Among 12 crystals that contain indium, we look for a formation energy of -1.6223 eV/atom, allowing 0.1000 eV/atom. Candidates are calculated one after another with r2SCAN in the unnamed plane-wave code.

The table below lists the mean nearest-neighbour distance for every candidate, taken from earlier calculations.

```
candidate    structure  mean nearest-neighbour distance (Å)
ScIn4SbAs5N       P3m1                                 2.53
TaInO4            P2/c                                 1.96
Al2In2Sb3As       Amm2                                 2.64
Nb3In           P4/mmm                                 2.87
LaNb2InO7        I-4m2                                 2.06
InCuSe2           R-3m                                 2.69
La2AlInO6          R-3                                 2.03
MnInAgPd         F-43m                                 2.81
In2Cu3Ag          P3m1                                 2.65
InCuO2            R-3m                                 1.92
GaIn5As3P3        P31m                                 2.52
Al5InAs6          P3m1                                 2.47
```

We are guided by a trend from earlier results for crystals that contain indium: a larger mean nearest-neighbour distance mostly comes with a higher formation energy. The first result, for ScIn4SbAs5N, is -0.1979 eV/atom. The result is above the target. Next is LaNb2InO7, with a smaller mean nearest-neighbour distance of 2.06 Å, giving -2.8357 eV/atom. The value is too low, and Al5InAs6, having a larger mean nearest-neighbour distance of 2.47 Å, is therefore examined. It gives -0.5713 eV/atom. The search ends without a hit. Going by the results so far and the rule we followed, the mean nearest-neighbour distance of the wanted crystal should lie between 2.06 Å and 2.47 Å. None of the untried candidates meets this. For reference, the nearest result was -0.5713 eV/atom, for Al5InAs6.